**Selection by net spin moment per atom among films with (100) faces**

Which of 10 films with (100) faces has a net spin moment per atom of 0.4 μB, within 0.1 μB? To answer this, the net spin moment per atom is computed for each candidate in turn, with r2SCAN in VASP. These calculations used structures relaxed in advance with PBEsol.

For each candidate, the density of states near the Fermi level has been determined in earlier calculations:

| candidate | crystal structure | film | DOS within 0.2 eV of the Fermi level (states/eV per atom) |
|---|---|---|---|
| FeNi2Pd2Pt(100) | C2 | 6.5 Å | 0.87 |
| Fe2Ni5(100) | C2/m | 15.0 Å | 0.93 |
| Ti2Co(100) | I4/mmm | 11.8 Å | 0.84 |
| FeNi4Pd2(100) | C2/m | 8.5 Å | 0.96 |
| MnAlGe(100) | – | 8 Å, Mn at the surface | 0.37 |
| CoCu3Ag(100) | – | 7 Å, Ag at the surface | 0.44 |
| CoRuSi2(100) | P2_1 | 9.1 Å | 0.41 |
| ZrFe2Si2(100) | I4/mmm | 3.8 Å | 0.58 |
| CoPdGe(100) | P4/nmm | 3.6 Å | 0.65 |
| FeCo8(100) | I4/mmm | 14.8 Å | 0.82 |

In selecting candidates, use was made of the observation that films with (100) faces with a higher density of states near the Fermi level mostly have a larger net spin moment per atom, according to earlier results.

The first candidate is ZrFe2Si2(100), with a calculated net spin moment per atom of 0.7 μB.

To lower the result, a candidate with a lower density of states near the Fermi level is selected: CoCu3Ag(100) (0.44 states/eV per atom), giving 0.4 μB.

As the result lies within the tolerance, the search ended with this crystal.